Searching crystals of three elements for a set minimum direct gap

The task was to find, among 9 crystals of three elements, one whose minimum direct gap was 5.94 eV within 0.10 eV. Candidates were calculated one at a time with HSE06+D3(BJ)-ATM in the unnamed plane-wave code. Before these calculations, the crystal structures were relaxed with PBEsol.

For guidance, the mean atomic mass was already available for every candidate, as listed.

| candidate | mean atomic mass (u) |
|---|---|
| YNbO4 (P2_1) | 41 |
| TaInN2 (P3m1) | 81 |
| Sc2InN3 (P-3m1) | 41 |
| Ti2SnO6 (C2) | 34 |
| Zn5Se2S3 (Cm) | 58 |
| Mg2Zn3Te5 (R3m) | 88 |
| AlB5N6 (P3m1) | 14 |
| LaScO3 (Pnma) | 46 |
| La2TeS2 (P-3m1) | 94 |

We relied on a trend seen earlier for crystals of three elements, where those with a higher mean atomic mass mostly had a smaller minimum direct gap.

The search began with Sc2InN3, at 3.39 eV.

The value fell short of the target, so we moved to a lower mean atomic mass and took AlB5N6 (14 u), which gave 6.03 eV.

That matched the target of 5.94 eV, so the search stopped after two runs.